I wanted to find the strain along [001] under uniaxial stress at which Sc2Ga5InN8 (P-42m) has a uniaxial stress of -2.04 GPa (tolerance 0.20 GPa), so I ran the unnamed code with PBEsol at several settings. Any run I do has to be at one of -2, -1, +1 and +2 %, as no other settings are possible.

At +2 %, the first result was 2.57 GPa. The value so far was too high. Since more stretching needs more tensile stress, I knew which side to go to, and the next run at -1 % gave -1.14 GPa. The last two runs, joined by a straight line, point to about -1.7 %. I went with -2 %, the closest I could do, which gave -2.18 GPa. This is close enough to -2.04 GPa, and the search ended with that run.